# The biaxial strain in the (0001) plane at which HgS (P6_3mc) reaches a target density

We searched for the biaxial strain in the (0001) plane at which the density of HgS (P6_3mc) equals 7.56 g/cm³ to within 0.01 g/cm³. All runs used PBEsol as implemented in VASP. Runs can be performed at 0, +0.75, +1.5 and +2.25 %, and at no other setting.

We started at +1.5 % and obtained 7.44 g/cm³. So far the result is too low. It is known that stretching a crystal usually lowers its density. The search therefore moves to +0.75 %. There the value is 7.50 g/cm³. A straight line through the last two runs reaches the target at about 0.00 %. The nearest available setting is 0 %, which gave 7.56 g/cm³. This meets the tolerance. In total, the search required three runs.